The search concerns 11 crystals that contain molybdenum. The aim is to find one with an elastic constant C44 of 25.7 GPa ± 6.0 GPa, calculating the candidates one at a time with PET-OMAD-S in UPET. The table lists the volume per atom of each candidate, taken from earlier calculations.

| candidate | structure | volume per atom (Å³) |
|---|---|---|
| BaMoO4 | I4_1/a | 16.453 |
| RuWMo2 | Heusler | 15.045 |
| Hf2NbMoN4 | P-6m2 | 10.702 |
| InMo3Te3 | P6_3/m | 24.693 |
| MoO3 | ReO3 type | 13.621 |
| TaMoN2 | P-3m1 | 10.213 |
| Hf2MoN3 | P-3m1 | 10.901 |
| TaWMoP3 | P-6 | 14.567 |
| Zr3Mo3Si2 | R32 | 16.554 |
| NiMo3 | Cu3Au type | 14.019 |
| Re6WMo | P-6m2 | 14.854 |

The choice is guided by earlier results for crystals that contain molybdenum. In these, a larger volume per atom mostly accompanies a lower elastic constant C44. For the first candidate, NiMo3, the calculated elastic constant C44 is 138.2 GPa. Since the value is too high, the search moves to a larger volume per atom. Zr3Mo3Si2, with 16.554 Å³, gives 87.7 GPa. To bring the value down, a candidate with a larger volume per atom is taken: InMo3Te3, at 24.693 Å³. The result is 25.0 GPa. This is the crystal sought. The search ends after three runs.